I wanted to find the biaxial strain in the (010) plane at which CoNi3Si8 (C2/m) has a density of 4.87 g/cm³, give or take 0.01 g/cm³, and used PBE in VASP to get there. Keep in mind that I can only compute at -0.75, 0, +0.75 and +1.5 %.

My first run was at 0 %, which gives 4.83 g/cm³.

The current value is too low. I went to -0.75 % because stretching a crystal usually lowers its density, and that run returned 4.87 g/cm³.

That meets the target within the tolerance, after two runs.